For ZrCdB2O6 (R-3), we search for the biaxial strain in the (0001) plane that gives a volume per atom of 11.55 Å³ within 0.02 Å³, using MACE-MPA-0 in MACE. A run is possible at -1, 0, +1 and +2 %, and at no setting in between or beyond.

At 0 %, the first calculation yields 11.44 Å³.
So far the result is too low. Because stretching a crystal usually gives it more volume, the next run uses +1 % and obtains 11.54 Å³.
That matches the target of 11.55 Å³ within the tolerance, and the search ends after two runs.